We sought to identify which of 9 films that contain tungsten has a density of states near the Fermi level of 0.742 states/eV per atom, to within 0.008 states/eV per atom, by calculating the density of states near the Fermi level of one candidate at a time with PBEsol in VASP.

The mean nearest-neighbour distance of each candidate, as obtained in earlier calculations, appears in the table below.

```
candidate        crystal structure                    film  mean nearest-neighbour distance (Å)
TaW(100)                      Cmmm                   6.4 Å                                 2.64
HfWC(11-20)                   P3m1                   6.2 Å                                 2.09
WMoSi4(110)                   C2/m                   8.9 Å                                 2.54
TaAgW3(010)                     Cm                   9.1 Å                                 2.67
TaWSi4(100)                   Cmmm                   4.6 Å                                 2.55
TaW2Mo3(010)                  Cmm2                   6.7 Å                                 2.68
W2Mo3(100)                    C2/m                  12.8 Å                                 2.62
Cr3W2B10(11-20)                  –   7 Å, W at the surface                                 1.86
TaWMo(110)                       –  9 Å, Ta at the surface                                 2.68
```

Earlier data for films that contain tungsten suggest that the mean nearest-neighbour distance and the density of states near the Fermi level vary together: where the mean nearest-neighbour distance is larger, the density of states near the Fermi level is mostly higher as well. The choice of candidates followed this pattern.

For the first candidate, TaW(100), the calculation gave 1.554 states/eV per atom.

With the result above the target, the search moved to HfWC(11-20), whose mean nearest-neighbour distance is smaller at 2.09 Å, and obtained 0.639 states/eV per atom.

To raise the value, a candidate with a larger mean nearest-neighbour distance was selected. WMoSi4(110), with 2.54 Å, gave 0.466 states/eV per atom.

WMoSi4(110) did not follow the expected trend and moved the result away from the target. Since the mean nearest-neighbour distance evidently does not account for everything, further candidates were calculated. Since the value was too low, W2Mo3(100) was calculated next, its mean nearest-neighbour distance of 2.62 Å being larger. The result was 0.740 states/eV per atom.

This crystal thus satisfies the target of 0.742 states/eV per atom and concludes the search.